Looking among 10 crystals that contain oxygen for a shear modulus of 32 GPa within 4 GPa. Shear modulus is calculated for one candidate at a time, with MACE-MPA-0 in MACE.

The formation energy of each candidate is known from earlier calculations.

```
candidate	formation energy (eV/atom)
YNbO4 (P2_1/c)	-3.1737
RbLaSi2O6 (P4/mmm)	-2.6394
ZrCdO3 (cubic perovskite)	-2.2380
Ba2TiSiO6 (Fm-3m)	-2.9559
SnSiO4 (F-43m)	-2.1258
ZnGe3O4 (Cmmm)	-0.9027
Li2PbO2 (C2/c)	-1.5344
Ga2CuAuO4 (P-6m2)	-1.3720
TaNbAl2O8 (Pnc2)	-3.0020
Na4Ta2NbBiO12 (I4/mmm)	-2.3210
```

The choice is guided by earlier results for crystals that contain oxygen: where the formation energy is higher, the shear modulus is mostly lower.

1. Beginning with YNbO4, the result is 77 GPa.
2. This is too high, so a crystal with a higher formation energy is taken next: ZrCdO3, whose formation energy is −2.2380 eV/atom. It gives 45 GPa.
3. The last two results, joined by a straight line, reach the target at a formation energy of approximately −1.8579 eV/atom. The next candidate is therefore SnSiO4 (−2.1258 eV/atom), giving 25 GPa.

The search ended without a match after three runs. From the results so far and the search rule, the wanted crystal should have a formation energy between −2.2380 eV/atom and −2.1258 eV/atom, but no untried candidate falls in that range. The closest result was that of SnSiO4, at 25 GPa.